# Search over pressure for a chosen lattice parameter a of GeSn2C (P-4m2)

A lattice parameter a of 3.903 Å, within 0.005 Å, is targeted for GeSn2C (P-4m2) by varying the pressure. All runs were made in UPET 0.3.1 with PET-OMat-S. Only a fixed set of settings can be used for the runs, namely 0, 2, 4 and 6 GPa.

At 0 GPa, a value of 3.967 Å is obtained. The value so far is too high. Since pressure usually shortens the lattice parameters, the next run uses 2 GPa, which gives 3.933 Å.

From a straight line through the two most recent results, the target should be met near 3.8 GPa. The run was made at 4 GPa, the nearest possible setting, giving 3.905 Å. The target of 3.903 Å is thus met within tolerance, and the search stops here.

Each of the runs discussed above is collected in the table that follows, ordered as they were run.

| pressure (GPa) | a (Å) |
|---|---|
| 0 | 3.967 |
| 2 | 3.933 |
| 4 | 3.905 |